Target electron affinity for ZnCdO2 (R3m): a search over thickness of a film with (11-20) faces

The aim of this search is to find the thickness of a film with (11-20) faces at which the electron affinity of ZnCdO2 (R3m) reaches 5.046 eV, within 0.020 eV. Each setting is checked by a calculation with PBEsol in VASP. Runs are possible only at the following settings: 5, 6.7, 8.4 and 10.1 Å.

The first run, at 6.7 Å, gives 4.892 eV.

The value lies below the target. Since one run alone does not reveal the direction, a second run is made at 5 Å, which gives 4.628 eV.

The last step moved the value the wrong way, so the next run is at 8.4 Å, on the other side, and gives 4.949 eV.

Since the last change helped but fell short, the setting is pushed further to 10.1 Å. The result there is 5.053 eV.

This result lies within the tolerance around the target of 5.046 eV, so the search stops here after four runs.